Finding the biaxial strain in the (010) plane that gives TiSi (Cmmm) the volume per atom I want

The question is at which biaxial strain in the (010) plane the volume per atom of TiSi (Cmmm) reaches 14.200 Å³, within 0.010 Å³, and PBEsol calculations in VASP are used to find it. The choice is restricted to -1.6, -0.8, 0, +0.8 and +1.6 %, since those are the only settings at which runs can be made.

At 0 %, the first result is 14.095 Å³. At this point the result is too low. We know that stretching a crystal usually gives it more volume, so the search moves to +1.6 %, and that run gives 14.202 Å³. That meets the target: at +1.6 % the value is 14.202 Å³, after two runs in total.